Finding the biaxial strain in the (001) plane that gives NbCo6W (P4/mmm) its target density

We want the biaxial strain in the (001) plane at which the density of NbCo6W (P4/mmm) comes to 11.40 g/cm³, give or take 0.02 g/cm³. Calculations with PBEsol in VASP should tell us. The choice is restricted to the settings we can actually run, which are 0, +1.2, +2.4 and +3.6 %.

The first run, at 0 %, gives 11.54 g/cm³. So far the result is too high. We know that stretching a crystal usually lowers its density, so that points to +2.4 % as the next setting. It gives 11.26 g/cm³. The straight line through the two most recent runs hits the target around +1.2 %. At +1.2 %, the nearest available setting, we get 11.40 g/cm³. That is inside the tolerance, so the search stops here after three runs.